We look for the biaxial strain in the (0001) plane that brings the strain normal to the plane of LaLuO3 (P3m1) to -1.711 %, within 0.200 %, using MACE-MPA-0 calculations in MACE 0.3.16. Runs are possible only at the following settings: -1.6, -0.8, +0.8 and +1.6 %.

The first run, at -1.6 %, gives 1.595 %. -0.8 % is chosen next, because the value is too high and a crystal that is stretched in a plane usually gets thinner across it. It gives 0.803 %.

The last two runs give a linear estimate of about +1.74 %. At +1.6 %, the nearest available setting, the result is -1.649 %. The target -1.711 % is met within the tolerance, and the search ends.